Adjusting strain along [11-20] under uniaxial stress to set the mean nearest-neighbour distance of ZnHgS2 (P3m1)

The question was at which strain along [11-20] under uniaxial stress the mean nearest-neighbour distance of ZnHgS2 (P3m1) reached 2.3728 Å, within 0.0006 Å. It was answered with PBEsol calculations in VASP. Runs were available for -3, -1.5, 0, +1.5 and +3 %, and only for these.

The first run, at +3 %, gave 2.3791 Å. 0 % was run next and gave 2.3775 Å. It lay on the side indicated by physics, since stretching a crystal usually moves its atoms apart and the value so far had been too high. Since the last step had not gone far enough, the search continued to −3 %. The result was 2.3681 Å. A linear estimate from the last two runs put the target at about −1.5 %. The run was made at −1.5 %, the closest setting available, and gave 2.3729 Å. This lay close enough to 2.3728 Å, and the search was ended after four runs.